We look for the share of Ru replaced by Pt at which AlRu (CsCl type) has a density of 12.68 g/cm³. A result within 0.20 g/cm³ of this counts as a match. All runs use r2SCAN in the unnamed plane-wave code. The settings available to us are limited to 0, 16.7, 50, 83.3 and 100 %, so the search has to stay within these values.

We begin at 0 %. This first run gives 8.02 g/cm³. A value that is too low at an extreme setting narrows the search a good deal: only the settings on one side are left. Following this, we move on to 16.7 %. The calculation gives 8.94 g/cm³. The last two runs define a straight line, and that line reaches the target near 85 %. The closest setting on offer is 83.3 %. It gives 12.06 g/cm³. A linear estimate from the last two runs puts the target at about 97 %. The nearest setting we can use is 100 %, which gives 12.79 g/cm³. We have reached 12.68 g/cm³ within the tolerance, and the search ends here.